### Search over biaxial strain in the (001) plane for a target in-plane stress in InNi2Sn (Heusler)

Search log for InNi2Sn (Heusler): which biaxial strain in the (001) plane gives an in-plane stress of −1.314 GPa, with a tolerance of 0.200 GPa? Each point is a vdW-DF-cx calculation in VASP 6.6.1. We can run at -2, -1, +1 and +2 %, with nothing in between.

The search starts at +1 %, which gives 1.311 GPa. Result too high at this point. It is known that more stretching needs more tensile stress. Following that, −1 % was tried and gave −1.265 GPa. Close enough to −1.314 GPa. Done after two runs.